The aim is to find the biaxial strain in the (001) plane at which the strain normal to the plane of InP (zinc blende) reaches −1.1 %, to within 0.1 %. This is answered with PBE calculations in VASP 6.6.1. Calculations can be run only at the following settings: -1, -0.5, +0.5 and +1 %.

The search begins at −0.5 %, where the value is 0.5 %. The value so far is too high. Since a crystal that is stretched in a plane usually gets thinner across it, the next setting lies on the side this indicates, and +1 % gives −1.1 %. That lies within tolerance of the target of −1.1 %, and the search stops after two runs.